Searching films that contain tin for a chosen surface energy

Here we look for a crystal with a surface energy of 0.903 J/m², within 0.040 J/m², among 14 films that contain tin. One candidate at a time is calculated with PET-OMat-S using UPET 0.3.1. Since the mean nearest-neighbour distance of each candidate was calculated earlier, we can list it right away:

```
candidate          crystal structure    film  mean nearest-neighbour distance (Å)
Mg2Cu2SnSb(100)               Pmn2_1   4.3 Å                                2.582
Si3GeSnC3(11-20)                P3m1   6.7 Å                                1.944
ThPdSn(110)             half-Heusler   9.5 Å                                2.830
Mg2AgSn2(001)               I4_1/amd  10.5 Å                                2.861
Mg2Sn(111)              antifluorite  11.7 Å                                2.894
Ni2CuSn(100)                    Ama2   6.4 Å                                2.565
CdSnTe3(11-20)                   R3m   8.8 Å                                2.867
Ge2SnTe2Se(11-20)               P3m1   6.3 Å                                2.682
Cu2SnTe3(100)                   Imm2   8.6 Å                                2.588
AuSn(110)                     P4/mmm   9.7 Å                                3.035
NbSn2(010)                      Fddd   4.9 Å                                2.790
Sn5Te4Se(11-20)                 R-3m   4.4 Å                                2.922
GeSn2Te2Se(11-20)               P3m1   4.3 Å                                2.798
SnSb(100)                      I-4m2  15.1 Å                                3.049
```

Since earlier results for films that contain tin show that a larger mean nearest-neighbour distance mostly comes with a lower surface energy, the mean nearest-neighbour distance gives us a hint about where to look.

1. To start, we calculate GeSn2Te2Se(11-20) and obtain 0.150 J/m².
2. That falls short, so the next candidate is Ni2CuSn(100), with a smaller mean nearest-neighbour distance of 2.565 Å. Its result is 1.195 J/m².
3. Next, we draw a straight line through the last two results. It meets the target near a mean nearest-neighbour distance of 2.630 Å, so we take Cu2SnTe3(100), the closest remaining candidate at 2.588 Å, and get 0.286 J/m².
4. This is too low, so a crystal with a smaller mean nearest-neighbour distance is taken next: Mg2Cu2SnSb(100), with 2.582 Å. It gives 0.778 J/m².

So far the search has not found a match. From the results and the rule that guided the search, the crystal we want should have a mean nearest-neighbour distance between 2.565 Å and 2.582 Å, yet none of the remaining candidates falls in that range. The closest result came from Mg2Cu2SnSb(100), with 0.778 J/m².